For AgHF2 (R-3m), the aim is a mean nearest-neighbour distance of 1.390 Å, within 0.005 Å, and the share of Ag replaced by Li needed for it is sought through calculations with PBEsol in VASP. Runs could be performed at 0, 25, 50, 75 and 100 % and at no other settings.

The first run, at 0 %, gives 1.470 Å. With the first run placed at the extreme end of the range and its result too high, the search could only move in one direction. 25 % was therefore tried next, giving 1.431 Å. The last two runs, joined by a straight line, point to about 51 %. The closest available setting, 50 %, gives 1.406 Å. Drawing a straight line through the last two results puts the target near 66 %, so the next run is at 75 %, the closest setting available. It gives 1.392 Å. That result is within the tolerance, and no further runs were needed.